Finding a wanted formation energy among crystals that contain scandium

Target: a formation energy of -0.547 eV/atom, within 0.050 eV/atom. Candidates: 9 crystals that contain scandium. Each is calculated with PET-OMAD-S in UPET, one at a time.

The following table gives the volume per atom of every candidate. The values come from earlier calculations.

```
candidate	structure	volume per atom (Å³)
ScTaGe3Pb	C2	18.43
Sc5AlN6	Cm	12.61
ScTaS2	P-6m2	19.29
Sc3Ta3Ga2N2	Amm2	15.06
ScAlN2	P2/m	9.77
Sc4ZnAs4S	R3m	25.93
Sc3AlInN5	I4mm	10.98
Sc2Al3Ga	R-3m	17.43
BaScAg2Sb4	P4mm	25.44
```

The choice is guided by earlier results for crystals that contain scandium. In these, the formation energy is mostly higher where the volume per atom is larger.

A first calculation on Sc3AlInN5 gives -1.400 eV/atom.

The result falls short of the target. We move to ScTaS2, with a larger volume per atom of 19.29 Å³, and get -1.064 eV/atom.

Too low. Next is BaScAg2Sb4, whose volume per atom is larger at 25.44 Å³. The result is -0.523 eV/atom.

This crystal is the one that was looked for.